# Choosing the biaxial strain in the (100) plane at which Si3GeO8 (C2/m) attains a required band gap

This section looks for the biaxial strain in the (100) plane at which the band gap of Si3GeO8 (C2/m) comes to 3.649 eV (to within 0.010 eV). The calculations use PBE in VASP 6.6.1. Runs are possible at -0.5, 0, +0.5 and +1 % and at no other settings.

At 0 %, the starting point, the result is 3.548 eV. The value is too low. A single run cannot tell us in which direction to move, so we try -0.5 % next, which gives 3.650 eV. This is within the tolerance of the target, and the search is complete. An interpolation between the runs puts the point of exactly 3.649 eV at roughly -0.495 %.